This search aims to find which of 10 crystals that contain tin reaches a bulk modulus of 164.63 GPa, to within 4.00 GPa. The calculations use PET-OMat-S in UPET 0.3.1, one crystal after another. What earlier calculations tell us about the mean nearest-neighbour distance of the candidates is summarised in this table.

```
candidate,structure,mean nearest-neighbour distance (Å)
Zn2SnS3,P-3m1,2.63
LiSnTeSe,R3m,2.87
Mg2CdSn2S5,I4/mmm,2.65
Ti2SnBrN3,P4/mmm,2.24
Ge2SnTe2Se,P-3m1,2.97
NiPtSn2,P-3m1,2.65
Mg3Sn2PbSe3S3,Cm,2.76
MgSnS2,Pmmm,2.69
GeSn3C2,Imm2,2.29
VSi5SnC5,Cm,1.95
```

Past results for crystals that contain tin suggest that a larger mean nearest-neighbour distance mostly comes with a lower bulk modulus. The search leans on that tendency when picking candidates. The first candidate is MgSnS2, and its bulk modulus comes out at 61.45 GPa. Since the value is below the target, the search moves to a crystal with a smaller mean nearest-neighbour distance, namely VSi5SnC5 (1.95 Å), which gives 164.70 GPa. The result sits close enough to the target to settle the matter, and the search ends with this crystal after two runs.